### Finding the share of Si replaced by Al at which Co3Ni2Si10 (C2/m) reaches a target lattice parameter a

At which share of Si replaced by Al does the lattice parameter a of Co3Ni2Si10 (C2/m) reach 12.677 Å, within 0.004 Å? We answer this with PBE calculations in the unnamed plane-wave code. The choice is limited to 0, 3.33, 5 and 10 %. A run at a setting in between is not possible.

The first setting is 0 %. It gives 12.604 Å. The first run used the setting at one end of the range, and its result was too low. Only settings on one side remain. The next run uses 5 % and gives 12.636 Å.

By a straight line through the last two runs, the target lies near 11.4 %. The nearest setting is 10 %. It yields 12.676 Å. This meets the target. The search is over after three runs.